**Looking among crystals that contain aluminium for a given effective hole mass**

We want to find, among 12 crystals that contain aluminium, a crystal whose effective hole mass is 0.25 mₑ, allowing 0.02 mₑ. The effective hole mass is calculated for one candidate after another with r2SCAN in GPAW 26.7.0.

For each candidate the minimum direct gap is known from earlier calculations, and the values are as follows.

| candidate | structure | minimum direct gap (eV) |
|---|---|---|
| AlGa4InSb6 | Cm | 0.328 |
| BaHfAl2O6 | I-42m | 3.859 |
| ScAlO3 | cubic perovskite | 2.648 |
| Li2AlInTe4 | I-4 | 2.322 |
| AlGaIn4As6 | Cm | 0.462 |
| AlIn3Sb4 | Pm | 0.460 |
| AlInHgTe2S2 | C2 | 1.202 |
| AlInAs2 | P-4m2 | 1.197 |
| AlIn2As3 | Pm | 0.754 |
| AlIn2Sb2P | I-4m2 | 0.647 |
| AlGaIn2Sb2As2 | Cm | 0.381 |
| Sr3AlAs3 | Cmce | 1.321 |

Earlier results for crystals that contain aluminium show that those with a larger minimum direct gap mostly have a larger effective hole mass, and this guides the choice. Our first choice is ScAlO3. The result is 0.66 mₑ. The result exceeds the target. Next comes AlInAs2, with a smaller minimum direct gap of 1.197 eV, and it gives 0.17 mₑ. Treating the last two results as lying on a straight line, we expect the target near a minimum direct gap of 1.434 eV. We take Sr3AlAs3, whose minimum direct gap of 1.321 eV is closest, and get 0.54 mₑ. That is too high, so we turn to a crystal with a smaller minimum direct gap: AlInHgTe2S2, whose minimum direct gap is 1.202 eV. It gives 0.35 mₑ. Let us take stock. The results so far, read together with the guiding rule, place the wanted minimum direct gap between 1.197 eV and 1.202 eV, with 0.25 mₑ as the aim. No candidate we have not yet tried falls inside that window, so the search stops here. The nearest we came was 0.17 mₑ, for AlInAs2.